### Dependence of the electron affinity of Ge2Bi3SbTe8 (single layer) on biaxial strain in its plane

This section determines the biaxial strain in its plane at which the electron affinity of Ge2Bi3SbTe8 (single layer) reaches 3.733 eV, within 0.040 eV, using PBE calculations in GPAW. The geometries used here come from an earlier relaxation with PBEsol. Calculations are available only at the settings -3, -1.5, 0, +1.5 and +3 %.

A first calculation at 0 % yields 4.124 eV.

The value is above the target, but one result cannot show how the setting should change. A second run at -1.5 % gives 3.898 eV.

A straight line through the last two runs reaches the target at about -2.6 %. The nearest available setting is -3 %, which gives 3.733 eV.

This is within the tolerance, and the search ends after three runs.